Looking through crystals of three elements for a target value of maximum zone-centre phonon frequency without LO shift

Using UPET 0.3.1 with PET-OMAD-S, candidates among 15 crystals of three elements are calculated one by one until one has a maximum zone-centre phonon frequency without LO shift of 710.0 cm⁻¹, within 30.0 cm⁻¹. The table below gives the bulk modulus of the candidates as found in earlier calculations.

\begin{tabular}{lr}
\hline
candidate & bulk modulus (GPa) \\
\hline
Ta2NbN3 (P-6) & 284 \\
VWC (I-4m2) & 232 \\
Zr6CN5 (C2/m) & 234 \\
Ge3TeSe2 (P2/m) & 61 \\
Ge3Te2S (I4/mmm) & 54 \\
TaVN (P3m1) & 247 \\
HfV3Si4 (Pmm2) & 156 \\
AlCuIr (Imma) & 200 \\
InB5P6 (Cm) & 136 \\
Zr3Si3N8 (P-6) & 116 \\
Ga2InP3 (P3m1) & 72 \\
Ti3NbSi8 (Pmm2) & 138 \\
TaNbP2 (Cm) & 189 \\
ZnCdTe2 (P3m1) & 43 \\
V6SiAs (Pm-3) & 186 \\
\hline
\end{tabular}

Earlier results for crystals of three elements show that those with a higher bulk modulus mostly have a higher maximum zone-centre phonon frequency without LO shift. This guides the choice.

Starting with AlCuIr, the maximum zone-centre phonon frequency without LO shift comes out at 542.2 cm⁻¹. To bring the value up, TaVN is chosen (bulk modulus 247 GPa, higher). Result: 602.6 cm⁻¹. The result lies below the target. The next candidate therefore has a higher bulk modulus: Ta2NbN3, at 284 GPa, which gives 697.8 cm⁻¹. This is the crystal that was looked for, so the search stops here.